For NaSbO3 (R-3), the task is to find the biaxial strain in the (0001) plane at which the mean nearest-neighbour distance comes to 2.0764 Å, give or take 0.0020 Å. The runs were done with PET-OMAD-S in UPET 0.3.1. One thing to be aware of is that the setting cannot be varied freely. Runs are possible at -1.2, 0, +1.2 and +2.4 % and at no other values.

A first run at 0 % gives 2.0657 Å. The current result is too low, and stretching a crystal usually moves its atoms apart. Putting those two together, the next setting to try was +2.4 %. It gave 2.0899 Å. From the last two runs, a linear estimate gives about +1.1 %. Taking the nearest available setting, +1.2 %, the result is 2.0773 Å. This result is within the tolerance, which ends the search.